This search looked for a crystal among 9 crystals that contain terbium whose density of states near the Fermi level was 1.994 states/eV per atom to within 0.050 states/eV per atom. Each candidate was calculated separately with PBEsol in VASP. Values of volume per atom for each candidate, taken from earlier calculations, were as follows.

```
candidate  structure  volume per atom (Å³)
TbLuMn4        F-43m                 14.51
TbZn2In      Heusler                 19.27
TbLuCr4        F-43m                 15.32
TbSe       rock salt                 23.64
TbLuFe4        F-43m                 14.52
TbZn2Ga      Heusler                 17.60
TbTe2         P4/nmm                 28.19
TbNi2B2C      I4/mmm                 10.51
TbInAs         P-6m2                 23.91
```

In earlier results for crystals that contain terbium, a higher density of states near the Fermi level was mostly found where the volume per atom was larger. This trend guided the search. For the first candidate, TbNi2B2C, the calculated density of states near the Fermi level was 1.399 states/eV per atom. The result was below the target, so the next candidate had a larger volume per atom. This was TbLuCr4 (15.32 Å³), which gave 2.194 states/eV per atom. A straight line through the last two results gave about 14.11 Å³ for the volume per atom at the target. The candidate left closest to this was TbLuMn4, at 14.51 Å³, and it gave 2.030 states/eV per atom. This crystal was accepted as the one sought, which ended the search.